This section searches 12 point defects in crystals that contain antimony for a defect formation energy of 1.51 eV, within 0.10 eV. Calculations are done individually with UPET, using PET-OMat-S. Values of maximum shift of a host atom for each candidate, from earlier calculations, are listed below.

\begin{tabular}{lrrr}
\hline
candidate & crystal structure & defect & max. shift of a host atom (Å) \\
\hline
AlB3Sb2P2 & Cmm2 & Al vacancy, cell of 31 atoms & 0.397 \\
Al4SbAs2P & Pm & As interstitial, cell of 33 atoms & 0.872 \\
AlGaIn2Sb4 & P-4m2 & Ga-on-In antisite, cell of 32 atoms & 0.126 \\
Al3In2SbAs4 & Cm & Sb-on-Al antisite (site 1 of 3), cell of 30 atoms & 0.321 \\
Al3Ga4Sb7 & R3m & Ga-on-Sb antisite (site 7 of 7), cell of 42 atoms & 0.202 \\
B2SbAs & R3m & B vacancy (next to 3 As and 1 Sb), cell of 27 atoms & 0.208 \\
La2Sb & I4/mmm & H interstitial, cell of 31 atoms & 0.145 \\
AlGa2Sb3 & P3m1 & Sb vacancy (site 2 of 6), cell of 35 atoms & 0.546 \\
Ga7Sb2As4P & R3m & Sb-on-As antisite (site 2 of 4), cell of 42 atoms & 0.166 \\
Ga3InSb2As2 & Pmm2 & In interstitial, cell of 33 atoms & 0.275 \\
RuSb2 & Pnnm & Ru-on-Sb antisite, +0.8\% biaxial strain in the (001) plane, cell of 24 atoms & 0.265 \\
BiSb3Te6 & – & Te vacancy (site 6 of 6), sheet, cell of 19 atoms & 0.162 \\
\hline
\end{tabular}

Among point defects in crystals that contain antimony, a larger maximum shift of a host atom has mostly been found together with a higher defect formation energy in earlier results. This trend is used to select candidates.

The search starts with the Te vacancy in BiSb3Te6, which gives 1.34 eV. Since the value is below the target, the Ga-on-Sb antisite in Al3Ga4Sb7 is chosen next for its larger maximum shift of a host atom of 0.202 Å. It yields 1.53 eV. The target is reached with the Ga-on-Sb antisite in Al3Ga4Sb7 (1.53 eV), after two runs.